**Screening crystals that contain aluminium by Young's modulus**

The task: among 11 crystals that contain aluminium, find one with a Young's modulus of 160.53 GPa, within 6.00 GPa. Each candidate is calculated in turn with PBE in the unnamed plane-wave code.

Below is the formation energy of each candidate, taken from earlier calculations.

| candidate | formation energy (eV/atom) |
|---|---|
| ScAlIn2N4 (P2/m) | −0.476 |
| TiAlCo2 (P4/mmm) | −0.544 |
| Al2PN (P-4m2) | −0.713 |
| LiAl2Co (Heusler) | −0.380 |
| AlGa3SbAs2P (Cm) | −0.313 |
| Al2Ga2Sb3As (Pm) | −0.207 |
| Al2GaAs3 (Cmc2_1) | −0.434 |
| AlGaInAs3 (P3m1) | −0.335 |
| AlGa2SbAs2 (Pm) | −0.297 |
| AlGa2SbAs2 (P3m1) | −0.267 |
| Sc2Al4GaInO12 (P-1) | −2.595 |

Earlier results for crystals that contain aluminium show a trend. Those with a higher formation energy mostly have a lower Young's modulus. This guides the choice.

The search begins with AlGa3SbAs2P. It gives 95.25 GPa. This falls short. A lower formation energy should help, so Al2PN is tried. Its formation energy is −0.713 eV/atom, its result 159.86 GPa. That is close enough to 160.53 GPa. The search ends after two runs.